Search among crystals of space group P-6m2 for a target Young's modulus

Objective: a Young's modulus of 105 GPa ± 20 GPa among 10 crystals of space group P-6m2. Method: PBEsol in Quantum ESPRESSO, one candidate per run.

For each candidate, the volume per atom from earlier calculations is as follows.

```
candidate,volume per atom (Å³)
Al3Ag,16.3
MgTiIn2N4,13.1
Ba3Te2Se,39.6
KSr2AsBr2,33.1
AlGaIn2O6,11.2
Al3Rh,15.1
W2MoN3,10.0
Fe3N,9.0
Ta2VN3,9.9
VMo3N4,9.5
```

Earlier results for crystals of space group P-6m2 show that those with a larger volume per atom mostly have a lower Young's modulus. This guides the choice of candidates.

First candidate: Ta2VN3. Calculated Young's modulus: 615 GPa. The value exceeds the target. Next is KSr2AsBr2, which has a larger volume per atom (33.1 Å³). Result: 35 GPa. Since the result is below target, Al3Ag is chosen for its smaller volume per atom of 16.3 Å³. It gives 94 GPa. The search ends here with this crystal. Total: three runs.